Selection of a crystal by Young's modulus from crystals of three elements

This search looked for a crystal among 15 crystals of three elements whose Young's modulus came to 43.87 GPa within 3.00 GPa, calculating each candidate in turn with PBE+D3(BJ) in VASP 6.6.1. Before the search, the volume per atom of each candidate was known from earlier calculations. The values were these.

| candidate | volume per atom (Å³) |
|---|---|
| Hf3SeS5 (P3m1) | 22.0 |
| Mo2Te3Se (P3m1) | 23.0 |
| Mg2PI (R3m) | 29.0 |
| GaAlSb2 (P-4m2) | 29.0 |
| GaAuBr4 (C2/m) | 28.7 |
| PtPBr (P3m1) | 21.0 |
| SrMgO2 (P4/mmm) | 14.0 |
| Ge2Se3S (P3m1) | 21.5 |
| In2SeS (P2_1/m) | 24.6 |
| ZnSn3O4 (Amm2) | 17.4 |
| KNbCl6 (F-43m) | 29.5 |
| ZrHf4S10 (C2/m) | 21.6 |
| W2TeSe3 (Pmc2_1) | 21.0 |
| Pb2I3Br (P3m1) | 40.3 |
| MgCdCl4 (C2/m) | 23.6 |

Since earlier results for crystals of three elements had mostly paired a larger volume per atom with a lower Young's modulus, this relation was used to pick the next candidate.

The first candidate was Mg2PI, with a Young's modulus of 28.04 GPa.

The result fell short of the target, and GaAuBr4, whose volume per atom was 28.7 Å³, was chosen for its smaller volume per atom. It gave 18.82 GPa.

GaAuBr4 did not follow the expected trend. Its result lay further from the target, showing that more than the volume per atom mattered, and the search continued from there. Since the value was below the target, the search moved to a smaller volume per atom with MgCdCl4, at 23.6 Å³, which gave 29.14 GPa.

A straight line through the last two results put the target at a volume per atom of about 16.3 Å³. Of the remaining candidates, ZnSn3O4 (17.4 Å³) came nearest and gave 51.69 GPa.

This was too high, so a crystal with a larger volume per atom came next: PtPBr, with 21.0 Å³. It gave 42.48 GPa.

The result matched the target of 43.87 GPa within the tolerance, so this crystal was the one sought.